I want to know at which biaxial strain in the (0001) plane the density of Zn4CdS5 (R3m) reaches 4.446 g/cm³, within 0.010 g/cm³. I answer this with PET-OMAD-S calculations in UPET. The available runs cover -2.4, -1.2, 0, +1.2 and +2.4 % and nothing in between.

My first calculation is at 0 %. It gives 4.380 g/cm³.

At this point the value was too low, and it is known that stretching a crystal usually lowers its density. Following that, I tried −1.2 %, which gave 4.451 g/cm³.

That is within the tolerance, so I ended the search here after two runs.